### Worked exercise: searching crystals that contain barium for a given bulk modulus

Exercise: search 13 crystals that contain barium for a bulk modulus of 173 GPa. The tolerance is 6 GPa. We calculate one candidate at a time with rigid-ion Morse in LAMMPS. The table lists the volume per atom of each candidate. These values come from earlier calculations.

| candidate | volume per atom (Å³) |
|---|---|
| Ba3ZrTiSnO9 (Amm2) | 13.87 |
| Ba2SrO3 (Cmcm) | 19.62 |
| Ba3SnO5 (I4/mcm) | 18.69 |
| BaLi2O2 (I4_1/amd) | 16.27 |
| BaZrTi2O7 (Imma) | 12.63 |
| BaSr2TiSn2O9 (P-3m1) | 13.19 |
| Ba2MnO3 (C2/c) | 18.29 |
| BaCaGe2O6 (P4/mmm) | 11.27 |
| BaSr2O3 (P-3m1) | 18.19 |
| BaSrTiSnO6 (P4/mmm) | 13.11 |
| BaSrCa2Ti4O12 (I4/mmm) | 11.93 |
| BaSiO3 (cubic perovskite) | 11.34 |
| Ba2SrZrSn2O9 (P3m1) | 14.11 |

For crystals that contain barium, earlier results link the volume per atom to the bulk modulus. A larger volume per atom mostly comes with a lower bulk modulus. The search follows this trend.

We start with BaSr2TiSn2O9. The calculation gives 158 GPa. The result falls short of the target. The next candidate should have a smaller volume per atom. We take BaZrTi2O7, whose volume per atom is 12.63 Å³, and obtain 162 GPa. That value is too low. A smaller volume per atom should help, so we try BaSrCa2Ti4O12 (11.93 Å³). The result is 170 GPa. That is close enough to 173 GPa. This crystal is our answer.